At which biaxial strain in the (100) plane does the density of TaNb3Se8 (P2/m) come to 6.616 g/cm³, within 0.005 g/cm³? This is determined here by calculations with r2SCAN, carried out in the unnamed plane-wave code. Only the settings 0, +0.5, +1 and +1.5 % were available for the runs.

We start at 0 %, where the calculation yields 6.720 g/cm³. At this point the result is too high. It is known that stretching a crystal usually lowers its density. This points the search toward +1 %, where the value is 6.649 g/cm³.

A straight line through the last two runs reaches the target at about +1.46 %. The nearest available setting is +1.5 %, which gives 6.614 g/cm³. This meets the target of 6.616 g/cm³ within the tolerance, so the search stops after three runs.